Among 14 crystals that contain bromine, one with an effective hole mass of 1.064 mₑ, within 0.050 mₑ, was sought. Each candidate was calculated in turn with PBEsol in FLEUR MaX-R8.1.

Values of the band gap were available from earlier calculations for all candidates. They are collected in the table below.

| candidate | band gap (eV) |
|---|---|
| RbBr (rock salt) | 4.21 |
| Cs2LiBiBr6 (Fm-3m) | 2.85 |
| NaBr (rock salt) | 4.06 |
| Cs3I2Br (C2/m) | 3.83 |
| RbAg3Br4 (Pm-3m) | 0.67 |
| Cu2IBr (R3m) | 0.53 |
| Cs2Pb2I3Br3 (Cmmm) | 1.30 |
| CsPbBr3 (cubic perovskite) | 1.43 |
| Li4I3Br (Pm-3m) | 4.09 |
| K2BrCl (P4/mmm) | 4.64 |
| Na3LiBr4 (Pm-3m) | 4.19 |
| NaLi3Br4 (Pm-3m) | 4.62 |
| TlBiBr4 (Cmmm) | 1.10 |
| K3BrO (Pm-3m) | 0.91 |

Among crystals that contain bromine, a larger band gap mostly went with a larger effective hole mass in earlier results, and the search made use of this.

The search began with K2BrCl, whose effective hole mass came out as 1.355 mₑ. The result was above the target, and the next candidate was chosen with a smaller band gap. This was Cs3I2Br (3.83 eV), which gave 1.084 mₑ. This was the crystal that had been looked for, and the search ended after two runs.